At which share of Li replaced by Na does the mean nearest-neighbour distance of Li2O (antifluorite) come to 2.27 Å, within 0.02 Å? I settle this with LDA calculations in SIESTA. I can run the calculations only at the following settings: 0, 37.5, 50, 75 and 100 %.

Run 1 is at 0 %. It gives 1.97 Å. The first run, at the extreme end of the available settings, gave a result that was too low, so only the settings on one side of it remain. I continue with 37.5 %, which gives 2.11 Å. I estimate the target at about 80 % with a straight line through the previous two runs. Running at 75 %, the nearest setting, I obtain 2.28 Å. This is close enough to 2.27 Å, so no further run is needed.

I list the complete sequence of runs below, in the order in which I performed them.

| share replaced (%) | mean nearest-neighbour distance (Å) |
|---|---|
| 0 | 1.97 |
| 37.5 | 2.11 |
| 75 | 2.28 |